Of 14 crystals that contain manganese, we looked for one with a density of 3.413 g/cm³ to within 0.300 g/cm³, calculating the density with PBEsol in SIESTA 5.4.2 for one candidate at a time. The mean atomic mass was already known for each candidate and is listed below.

```json
[
  {"candidate": "TaMnZn (Ama2)", "mean atomic mass (u)": 100},
  {"candidate": "MnCrN2F2 (Cmm2)", "mean atomic mass (u)": 29},
  {"candidate": "MnCoS2 (P-3m1)", "mean atomic mass (u)": 44},
  {"candidate": "MnAl2FeF10 (C2/m)", "mean atomic mass (u)": 25},
  {"candidate": "MnFe (P4/mmm)", "mean atomic mass (u)": 55},
  {"candidate": "LaMnCu2 (P4/mmm)", "mean atomic mass (u)": 80},
  {"candidate": "MnS2 (Pa-3)", "mean atomic mass (u)": 40},
  {"candidate": "TaMnO4 (C2/m)", "mean atomic mass (u)": 50},
  {"candidate": "Mn2FePd4Pt (Pmm2)", "mean atomic mass (u)": 98},
  {"candidate": "MnGa4 (Im-3m)", "mean atomic mass (u)": 67},
  {"candidate": "MnPt (P4/mmm)", "mean atomic mass (u)": 125},
  {"candidate": "Mn2Co2N (Cmmm)", "mean atomic mass (u)": 48},
  {"candidate": "Mn2ZnS4 (spinel)", "mean atomic mass (u)": 43},
  {"candidate": "Ta2MnFeO8 (Cm)", "mean atomic mass (u)": 50}
]
```

We relied on a trend seen earlier for crystals that contain manganese, where those with a higher mean atomic mass mostly also had a higher density.

For the first candidate, TaMnO4, the density came out as 6.588 g/cm³. The result was above the target, so MnAl2FeF10 came next, at a lower mean atomic mass of 25 u. It gave 3.499 g/cm³. With this result the crystal was identified, and the search was complete.